**Finding the pressure that gives NaF (rock salt) the wanted volume per atom**

To find the pressure that brings the volume per atom of NaF (rock salt) to 11.02 Å³, within a tolerance of 0.07 Å³, a sequence of r2SCAN calculations was run with VASP. Only the settings 0, 3, 6 and 9 GPa are accessible to the calculations, which restricts the comparison to these points.

The first run, at 0 GPa, gives 12.02 Å³.
The result so far was too high, and since pressure lowers the volume per atom, the next run used 6 GPa, which gave 10.98 Å³.
This value is within the tolerance of the target, so no further runs were needed, and the search was complete after two runs.
An interpolation between the runs places the exact value of 11.02 Å³ at about 5.77 GPa.